I wanted to find the pressure at which VC (rock salt) has a volume per atom of 8.265 Å³, give or take 0.020 Å³, and used PBEsol in Quantum ESPRESSO to get there. Runs are only possible at 0, 5, 10, 15 and 20 GPa, so I'll stick to those.

At 0 GPa the first calculation gives 8.716 Å³. The current value is too high. I went to 5 GPa because pressure lowers the volume per atom, and that run returned 8.588 Å³.

That moves toward the target but falls short, so I pushed on to 15 GPa. The result is 8.357 Å³. Linearly, the last two runs point to about 19.0 GPa. I used 20 GPa, the nearest available setting, which comes out at 8.253 Å³. That meets the target: at 20 GPa I get 8.253 Å³, after four runs in total.

For reference, this is the full list of runs, in the order they were done.

| pressure (GPa) | volume per atom (Å³) |
|---|---|
| 0 | 8.716 |
| 5 | 8.588 |
| 15 | 8.357 |
| 20 | 8.253 |